Finding a target formation energy among crystals that contain tellurium

Which of these 12 crystals that contain tellurium has a formation energy of -0.824 eV/atom, to within 0.030 eV/atom? We find out by calculating candidates one after another with PBEsol in VASP 6.6.1.

For reference, the known values of mean atomic mass are:

\begin{tabular}{lrr}
\hline
candidate & structure & mean atomic mass (u) \\
\hline
Hg3Te2Se & I-4m2 & 155.99 \\
Mg4Te3S & Pm-3m & 64.01 \\
Al3Te2S & P-3m1 & 61.37 \\
In2BiSbTe4 & C2/m & 133.85 \\
Mg7ZnTe2Se6 & Amm2 & 60.28 \\
LiY3Te2S3 & P-62m & 69.45 \\
Pb5TeSe2S2 & R-3m & 138.57 \\
InSbTe2S & R3m & 104.77 \\
MgZn2Cd3Te6 & P3m1 & 104.82 \\
Mg4Cd4Te3SeS4 & Imm2 & 71.05 \\
AlAgTeS & P1 & 73.63 \\
MgHg3Te4 & P-43m & 142.06 \\
\hline
\end{tabular}

Among crystals that contain tellurium, those with a higher mean atomic mass mostly have a higher formation energy as well, judging by earlier results. That shapes which candidate we try.

Our first run is on In2BiSbTe4, which gives -0.202 eV/atom. Too high. Next is Mg4Cd4Te3SeS4, whose mean atomic mass is lower at 71.05 u, and it gives -0.806 eV/atom. The search is done, since this crystal is the match. Total: two runs.